For TiAl2Co2 (I4mm), the uniaxial stress should come to 3.039 GPa, within 0.400 GPa. Calculations with PET-OMAD-S in UPET 0.3.1 determine the strain along [100] under uniaxial stress needed. Calculations are available only at the following settings: -2, -1, +1 and +2 %.

At −1 %, the result is −2.026 GPa.

The value so far is too low. Since more stretching needs more tensile stress, the next run moves to +1 %, which gives 1.807 GPa.

The last two runs, joined by a straight line, point to about +1.6 %. The run at +2 %, the nearest setting, gives 3.308 GPa.

With this value inside the tolerance, no further runs are needed.